Finding a chosen Debye temperature among crystals of space group C2/m that contain selenium

Target: a Debye temperature of 344 K, within 9 K, for one of 12 crystals of space group C2/m that contain selenium. Calculations are done one at a time with MACE-MPA-0 in MACE 0.3.16.

Listed below is the mean atomic mass of every candidate, known in advance.

```
candidate    mean atomic mass (u)
In4TeSeO4                    73.0
Mg3ZnSe4                     56.8
Cs8TeSeS2                   111.2
CaMgSe2                      55.6
Ge3PbTe2Se2                 104.8
Pb6SeS5                     123.5
Cd4TeSeS2                    90.0
Mg5ZnSe6                     55.1
KHgSe                       106.2
Li5TaSe5                     55.5
MgCdSe2O8                    35.2
HfCu2Se3                     90.4
```

For crystals of space group C2/m that contain selenium, earlier results link a higher mean atomic mass with a lower Debye temperature in most cases. Candidates are picked with this in mind. Starting with MgCdSe2O8, the Debye temperature comes out at 365 K. The result is above target. Next comes Mg5ZnSe6, whose mean atomic mass is higher at 55.1 u, and it gives 356 K. A straight line through the last two results puts the target at a mean atomic mass of about 81.6 u. Nearest among those left is Cd4TeSeS2 (90.0 u), which gives 219 K. On a linear estimate, the required mean atomic mass is about 58.2 u. The nearest remaining crystal, Mg3ZnSe4 with 56.8 u, gives 347 K. It meets the target of 344 K. This is the crystal sought.